With PBE in CP2K, the density of states near the Fermi level of 12 crystals of space group P-6m2 is calculated in turn to find one within 0.030 states/eV per atom of 0.899 states/eV per atom. These calculations use structures previously relaxed with PBEsol. The candidates and their known mean atomic mass are as follows:

<table>
<tr><th>candidate</th><th>mean atomic mass (u)</th></tr>
<tr><td>LaRu3SiSb</td><td>98.7</td></tr>
<tr><td>Ta2WN3</td><td>98.0</td></tr>
<tr><td>TiWN2</td><td>64.9</td></tr>
<tr><td>Pd4SiGe</td><td>87.7</td></tr>
<tr><td>Nb2MoCN2</td><td>53.6</td></tr>
<tr><td>NbAlC2</td><td>36.0</td></tr>
<tr><td>Co6WMo</td><td>79.2</td></tr>
<tr><td>Rh9Mo</td><td>102.2</td></tr>
<tr><td>PtRu5</td><td>116.7</td></tr>
<tr><td>HfRuN2</td><td>76.9</td></tr>
<tr><td>HfWN2</td><td>97.6</td></tr>
<tr><td>Sc2PdSO3</td><td>39.5</td></tr>
</table>

Among crystals of space group P-6m2, a higher mean atomic mass mostly goes with a higher density of states near the Fermi level, according to earlier results. The search uses this.

1. Calculated first, Co6WMo gives 0.690 states/eV per atom.
2. The value is too low, so HfWN2 is tried next for its higher mean atomic mass of 97.6 u. It gives 0.168 states/eV per atom.
3. Against the rule of thumb, HfWN2 moved the result away from the target. The mean atomic mass alone does not decide, and the search continues. To bring the value up, a crystal with a higher mean atomic mass is needed. PtRu5, with a mean atomic mass of 116.7 u, gives 0.899 states/eV per atom.

Being close enough to 0.899 states/eV per atom, this crystal ends the search.